Control of the mean nearest-neighbour distance of AgBr (rock salt) by share of Ag replaced by Cu

We determine, with PBEsol in VASP 6.6.1, the share of Ag replaced by Cu at which AgBr (rock salt) attains a mean nearest-neighbour distance of 2.70 Å to within 0.01 Å. The accessible settings are restricted to 0, 25, 50, 75 and 100 %.

At 50 %, the result is 2.75 Å.

The result lies above the target. To find the direction, we calculate at 75 % and obtain 2.70 Å.

This is within tolerance, and the search ends.